At which biaxial strain in its plane does the electron affinity of MoS2 (single layer) reach 4.101 eV, give or take 0.030 eV? Calculations with PBE in CP2K can answer that. Runs are possible at -2.4, -1.2, 0, +1.2 and +2.4 %, and at no other settings.

We start at +1.2 % and get 4.510 eV. That is too high, and a single run does not show which way to go, so the next run is at +2.4 %. It gives 4.696 eV. Drawing a straight line through the last two results puts the target near -1.4 %. We take -1.2 %, the closest setting on offer, and get 4.114 eV. That is within the tolerance, so the search ends here after three runs.

The table below lists every run described above, in the order in which they were made.

| strain (%) | electron affinity (eV) |
|---|---|
| 1.2 | 4.510 |
| 2.4 | 4.696 |
| -1.2 | 4.114 |